Out of 9 crystals that contain magnesium, which one has a Debye temperature of 281.05 K, within 10.00 K? We calculate Debye temperature one candidate at a time with SevenNet-0 in SevenNet. The table below collects the volume per atom of the candidates, as found in earlier calculations.

```
candidate	volume per atom (Å³)
Mg6Cd2CN (P4/mmm)	17.51
Mg3Cd5O8 (Pm)	15.08
Mg2Sb (antifluorite)	27.16
Mg3Se2S (I-4m2)	25.66
Mg5CuO6 (Cm)	11.38
MgZnGeSnO6 (R3)	11.05
MgZnIn4O8 (F-43m)	13.27
MgGa2Te2Se2 (C2)	29.26
Mg3In2SiO8 (Cm)	11.77
```

Looking at earlier results for crystals that contain magnesium, we see that a larger volume per atom usually comes with a lower Debye temperature. That tells us where to look.

The first candidate is Mg2Sb, which gives 193.41 K. Since the result is below the target, we pick Mg3Se2S with its smaller volume per atom of 25.66 Å³. That gives 285.03 K. So the search stops here: this crystal is the one, found after two runs.